This section looks for the share of P replaced by As that brings the Debye temperature of ThP (CsCl type) to 257.5 K within 2.0 K. Each run is a PBEsol calculation in the unnamed code. Runs can only be done at the following settings: 0, 25, 50, 75 and 100 %.

Starting at 50 %, we obtain 254.2 K. The value is below the target, but from a single run we cannot tell the direction. A second run at 75 % gives 247.2 K. That step went in the wrong direction. Going to the other side, at 25 %, we get 261.9 K. The target of 257.5 K lies between the results for the neighbouring settings 25 % and 50 %, but neither result is within the tolerance. The closer of the two is 50 %, with 254.2 K. A straight line between the two results reaches 257.5 K at about 39 %.